I looked for the strain along [110] under uniaxial stress at which CuI (P4/nmm) has a transverse strain of -0.95 %, allowing 0.10 % either way, and used PBE+D3(BJ) in GPAW for every run. The available settings are -2, -1, +1 and +2 %. No runs are possible between or beyond these values.

The first run, at +1 %, gave -0.47 %. The current value is too high. A crystal that is stretched in one direction usually shrinks across it, so I chose +2 % as the next setting. It gave -0.89 %. Since this lies within the tolerance, no further runs were needed. The search took two runs in total.